# The volume per atom of Se2C (rutile) as a function of the pressure

We look for the pressure that brings the volume per atom of Se2C (rutile) to 25.74 Å³, with a tolerance of 0.40 Å³. The calculations use optB88-vdW as implemented in VASP 6.6.1. We can run calculations at 0, 1.5, 3, 4.5 and 6 GPa, and at no other settings.

We start at 4.5 GPa, which gives 22.65 Å³. So far the value is too low. Since pressure lowers the volume per atom, the next run moves to the side that this points to, with 1.5 GPa, and gives 26.00 Å³.

At 1.5 GPa the result of 26.00 Å³ is close enough to 25.74 Å³, so we stop here after two runs. By interpolation between the runs, 25.74 Å³ itself corresponds to about 1.73 GPa.